**Determination of the strain along [110] under uniaxial stress that yields a target density in Ni3Pt (Cu3Au type)**

The aim is to identify the strain along [110] under uniaxial stress for which Ni3Pt (Cu3Au type) exhibits a density of 12.73 g/cm³ within 0.01 g/cm³. The calculations employ PET-OMat-S as implemented in UPET. In the present work, only the settings -1.5, 0, +1.5 and +3 % were accessible to calculation.

The search starts at +1.5 % and returns 12.65 g/cm³. The value obtained so far is too low. Since stretching a crystal usually lowers its density, the next run used −1.5 %, which gave 12.81 g/cm³. The straight line through the preceding two runs meets the target at roughly 0.0 %. At the nearest available setting, 0 %, the result is 12.72 g/cm³. The value thus meets the target of 12.73 g/cm³ within the stated tolerance, and the search ends here after three runs.

The runs described above are listed below in the order in which they were carried out.

```
strain (%)  density (g/cm³)
1.5                   12.65
−1.5                  12.81
0                     12.72
```